Search over thickness of a film with (111) faces for a target band gap in K2S (antifluorite)

This section determines the thickness of a film with (111) faces that gives K2S (antifluorite) a band gap of 2.13 eV, within 0.01 eV, from LDA calculations in Quantum ESPRESSO. The available settings are limited to 4.2, 8.3, 12.5 and 16.6 Å.

A first run at 12.5 Å gives a value of 2.17 eV. This is too high, and a single run does not show which way to go, so we add a run at 4.2 Å. It gives 2.01 eV. The runs at 4.2 Å and 12.5 Å fall on either side of the target. We choose 8.3 Å, between them, and find 2.13 eV. This lies within the tolerance of the target, and the search ends here.

We summarize all of these runs in the table below, listed in the order in which they ran.

```
thickness (Å)  band gap (eV)
12.5                    2.17
4.2                     2.01
8.3                     2.13
```